The aim of this experiment is to find the share of Ti replaced by Hf at which Ba2SrTi3O9 (Cmmm) has a mean nearest-neighbour distance of 2.254 Å, with a tolerance of 0.005 Å. The runs use PBE in VASP. We can perform runs at 0, 33.3, 66.7 and 100 %, but at no other settings.

Run 1 is made at 33.3 %. It gives 2.161 Å.

This is too low. One run does not show which way to move, so a second run is made at 100 %. It gives 2.254 Å. The deviation from the target is now within the tolerance. The search therefore ends after two runs.